Finding the biaxial strain in the (001) plane that gives ZrNiSi2 (Pmn2_1) a target density

The question addressed here is what biaxial strain in the (001) plane gives ZrNiSi2 (Pmn2_1) a density of 6.008 g/cm³, to within 0.010 g/cm³. Each step is a calculation with PBE, carried out in Quantum ESPRESSO 7.5. The available settings are limited to -1.6, -0.8, 0, +0.8 and +1.6 %.

The first run, at +1.6 %, gives 5.795 g/cm³.
The value so far is too low. Since stretching a crystal usually lowers its density, the next run used +0.8 %, which gave 5.853 g/cm³.
On a straight-line estimate the target falls at about -1.34 %, so the next run is at the nearest setting, -1.6 %. It gives 6.009 g/cm³.
That lies close enough to 6.008 g/cm³, and the search stops after three runs.